# Which biaxial strain in the (0001) plane gives YAlN2 (P3m1) the wanted band gap

This entry tracks a search over biaxial strain in the (0001) plane for YAlN2 (P3m1). The target is a band gap of 2.01 eV within 0.01 eV, and each run uses PBE in ABINIT 10.8.3. No relaxation was part of these runs. The structures had already been relaxed with PBEsol. Runs can be done at -2.4, -1.6, -0.8 and 0 % only.

A first run is made at 0 % and gives 1.98 eV. Since the opening run already used the extreme setting and fell short, the search can only move one way from here. Running -1.6 % next: 2.05 eV. Drawing a straight line through the two latest results puts the target at about -0.69 %, so -0.8 % is used as the nearest available setting. Result: 2.01 eV. This meets the tolerance. Search finished.